The question is this. At which share of Sn replaced by Si does the density of SnO2 (Pbcn) reach 4.34 g/cm³, within 0.10 g/cm³? We answer it with calculations using r2SCAN in the unnamed plane-wave code. The available settings are limited to 0, 25, 50, 75 and 100 %. Other settings cannot be computed.

A first calculation at 25 % gives 6.61 g/cm³. We are above the target so far. To learn which way to go, we calculate at 75 % as well, which gives 5.30 g/cm³. The last step went the right way but not far enough. The next run goes further, to 100 %, and gives 4.35 g/cm³. The result lies within the tolerance, so no further runs are needed.